### Adjustment of thickness of a film with (11-20) faces to a target band gap in AlH3 (R-3c)

We determine the thickness of a film with (11-20) faces for which the band gap of AlH3 (R-3c) comes to 3.07 eV, within 0.07 eV, by a sequence of calculations with revPBE+D3(BJ) in CP2K. The geometries on which these values rest were obtained by relaxation with PBE. At settings other than 4.5, 6.7, 9 and 11.2 Å, no runs could be done.

The calculation at 9 Å serves as a starting point and gives 2.00 eV. The value lies below the target. To establish the direction of change, a further run is made at 11.2 Å, which yields 1.75 eV. Since the result departed from the target, the direction is reversed and the next run is at 4.5 Å. It yields 3.09 eV. With this value the tolerance is met, and the search is complete.

For reference, the complete sequence of runs is given below.

| thickness (Å) | band gap (eV) |
|---|---|
| 9 | 2.00 |
| 11.2 | 1.75 |
| 4.5 | 3.09 |